Here is how I looked for the biaxial strain in the (0001) plane that brings the band gap of Li2Zn2AsP (R3m) to 0.87 eV, within 0.02 eV. All runs used PBE+D4 in VASP. Before these calculations, I relaxed the structures with PBE. The setup allows runs at 0, +1.2, +2.4 and +3.6 %, but not at any other setting.

At +3.6 %, the first result was 0.63 eV.
After the first result came back too low at an end of the range, the search could only go one way. +2.4 % was next in line and returned 0.73 eV.
A linear estimate from the last two runs gives about +0.7 %. Running at +1.2 %, the nearest setting available, gave 0.86 eV.
This lands close enough to the target of 0.87 eV, and the search ended after three runs.